## Target density for Ni5AuSn2 (Amm2): scan of strain along [010] under uniaxial stress

At which strain along [010] under uniaxial stress does the density of Ni5AuSn2 (Amm2) reach 11.364 g/cm³ within 0.008 g/cm³? Determined by calculations with PBEsol in VASP 6.6.1. Calculations can be run at -4.5, -3, -1.5 and 0 % and at no other settings.

Starting at -4.5 %, the result is 11.430 g/cm³. As stretching a crystal usually lowers its density, a value that is too high points to -1.5 %. That run gives 11.313 g/cm³. A straight line through the last two results points to about -2.8 %. The nearest setting, -3 %, gives 11.369 g/cm³. The search is complete after three runs, as this result lies within tolerance.